### Finding the number of layers that gives InS (P6_3/mmc) a chosen band gap

Using PBE+D3(BJ) in GPAW, we search for the number of layers at which the band gap of InS (P6_3/mmc) equals 1.37 eV, give or take 0.04 eV. Since calculations could be done at 1, 2, 3 and 4 layers only, the question must be answered among these values.

The first run, at 1 layer, gives 1.85 eV. Starting from the end of the range gave a value that was too high. That leaves settings on one side only. With 2 layers the result is 1.39 eV. The result is therefore acceptable and no further runs are needed.